# Cu2AgSn (R3m): choosing the pressure to reach a target lattice parameter c

This section describes a search: at which pressure does the lattice parameter c of Cu2AgSn (R3m) come to 21.888 Å, within 0.020 Å? The calculations were done with r2SCAN, using VASP. We can run the calculation at 0, 2, 4 and 8 GPa, and at no other setting.

The search begins at 0 GPa, with a result of 22.016 Å. The result so far is too high, and pressure usually shortens the lattice parameters. On that basis the search continues with 2 GPa, which returns 21.876 Å.

This meets the target of 21.888 Å within the tolerance, so no further runs are needed. An interpolation between the runs suggests that exactly 21.888 Å lies at about 1.83 GPa.